The pressure is varied until the lattice parameter a of Hf3SiO8 (P2/m), calculated with SevenNet-0 in SevenNet, lies within 0.007 Å of 4.649 Å. The choice is limited to 0, 4, 8 and 12 GPa, since runs are possible only there.

Starting at 0 GPa, the value is 4.670 Å.

4 GPa comes next and gives 4.637 Å. It was chosen because the value so far is too high and pressure usually shortens the lattice parameters.

Between 0 GPa and 4 GPa no further setting exists, although the target of 4.649 Å falls between their results. Neither is close enough. 4 GPa comes closest, at 4.637 Å, and a straight line through both results reaches the target at roughly 2.5 GPa.